# Matching a target electron affinity within films with (100) faces

14 films with (100) faces are candidates. Target electron affinity: 3.81 eV, within 0.09 eV. Each is calculated in turn with HSE06@PBE in GPAW. Geometries come from an earlier relaxation with r2SCAN.

The band gap of each candidate is known from earlier calculations.

| candidate | crystal structure | film | band gap (eV) |
|---|---|---|---|
| BaTeS2(100) | P-42_1m | 10.8 Å | 1.84 |
| NaSbO3(100) | Pnma | 11.0 Å | 2.49 |
| AlGa2P3(100) | C2 | 11.6 Å | 1.90 |
| Ga5P4N(100) | Imm2 | 7.4 Å | 2.35 |
| CaLaAlO4(100) | I4mm | 3.7 Å | 4.47 |
| K5Br2Cl3(100) | C2/m | 13.3 Å | 5.09 |
| AlInAs2(100) | Pmn2_1 | 6.2 Å | 1.18 |
| Si3Sn(100) | P2/m | 17.1 Å, H-capped | 0.94 |
| SiO2(100) | rutile | 6.3 Å | 6.70 |
| Zn3TeSeS(100) | Imm2 | 4.0 Å | 2.82 |
| Mg2SeS(100) | Pmmn | 9.4 Å | 2.08 |
| ZnSn2O3(100) | C2/m | 8.9 Å | 2.74 |
| LaTaSiGeO8(100) | I-4m2 | 3.5 Å | 3.93 |
| ZrSeO(100) | P4/nmm | 7.3 Å | 2.20 |

The choice is guided by earlier results for films with (100) faces: where the band gap is larger, the electron affinity is mostly smaller. Start with ZrSeO(100). Its electron affinity is 3.35 eV. The value lies below the target, and a candidate with a smaller band gap is taken: AlInAs2(100) (1.18 eV), which gives 4.42 eV. By a straight line through the last two points, the target lies near 1.76 eV in band gap. BaTeS2(100) (1.84 eV) is nearest and gives 3.79 eV. Done: BaTeS2(100) gives 3.79 eV, in three runs.